The task here is to find the biaxial strain in the (0001) plane at which the density of MgZn4O5 (R3m) comes to 4.982 g/cm³, within 0.009 g/cm³. We answer it by calculation with PBE in VASP 6.6.1. We are restricted to the settings -2.25, -1.5, -0.75 and 0 %, since these are the only ones for which calculations can be run.

The search starts at 0 %, where the calculation gives 4.919 g/cm³. It helps here to recall that stretching a crystal usually lowers its density. The value obtained so far is too low, so the next run uses -1.5 %, on the side this indicates, and yields 5.012 g/cm³. Drawing a straight line through the last two results, we expect the target at about -1.02 %. The closest setting we can use is -0.75 %. It gives 4.965 g/cm³. The search ends without a setting that meets the tolerance. The neighbouring settings -1.5 % and -0.75 % give results on either side of 4.982 g/cm³, and of these -0.75 % comes closest, with 4.965 g/cm³. Interpolating linearly between them places the target at about -1.02 %.